We look for a crystal with an elastic constant C12 of 200.7 GPa, within 5.0 GPa, among 10 crystals of two elements. Candidates are calculated one at a time with AM05, using Quantum ESPRESSO 7.5.

Previous calculations provide the mean nearest-neighbour distance for all candidates, summarised here.

```
candidate,structure,mean nearest-neighbour distance (Å)
WO3,P4/nmm,1.8327
CdO,rock salt,2.3577
Ir2Sb,antifluorite,2.5924
InAs,zinc blende,2.6431
HfN,rock salt,2.2497
PtSn2,fluorite,2.7908
BP,zinc blende,1.9587
ScSb,rock salt,2.9016
LiAg,CsCl type,2.6972
ZrO2,fluorite,2.1933
```

Since earlier results for crystals of two elements mostly pair a larger mean nearest-neighbour distance with a lower elastic constant C12, the mean nearest-neighbour distance of each candidate serves as a guide to its elastic constant C12. The search begins with ScSb. Its elastic constant C12 is 22.8 GPa. The result is below the target. We therefore move to a crystal with a smaller mean nearest-neighbour distance, namely WO3 (1.8327 Å), which gives 199.6 GPa. WO3 meets the target with 199.6 GPa, after two runs.